## Searching crystals that contain oxygen for a wanted Young's modulus

We looked for a crystal among 14 crystals that contain oxygen whose Young's modulus is 181.11 GPa, with a tolerance of 6.00 GPa. Each candidate was calculated in turn with PBEsol in the unnamed code.

Here are the formation energies of all the candidates, as found in earlier calculations.

```
candidate    structure  formation energy (eV/atom)
VCdO3             P4mm                      −1.746
GaInO3              R3                      −1.681
ScGaIn2O6           R3                      −2.171
AlInCu2O4         C2/m                      −1.579
Y4Cu4SeS3O4       I4mm                      −2.081
Ca3VO4           Pm-3m                      −2.617
SnO2              Pbcn                      −1.725
BaCaAlRuO6       F-43m                      −2.342
NaLaZr2O6       P4/mmm                      −3.207
Ba4Zr3HfO12      Im-3m                      −3.392
SrPtTeO6          P312                      −1.498
VSiO4           I4_1md                      −2.555
MoO3            P6/mmm                      −1.902
Sr2ScNbO6       P4/mmm                      −3.152
```

For crystals that contain oxygen, a higher formation energy usually goes along with a lower Young's modulus, based on earlier results. This helped us choose the next candidate.

First we calculated VSiO4: 375.34 GPa.

This is too high, so next we tried a crystal with a higher formation energy: AlInCu2O4, whose formation energy is −1.579 eV/atom. It gives 147.08 GPa.

A straight line through the last two results puts the target at a formation energy of about −1.725 eV/atom. Of the candidates left, SnO2 comes nearest (−1.725 eV/atom), and it gives 213.09 GPa.

From a straight line through the last two results, the target lies at a formation energy of about −1.654 eV/atom. The nearest candidate left is GaInO3, with −1.681 eV/atom, giving 185.29 GPa.

That is close enough, so this is the one.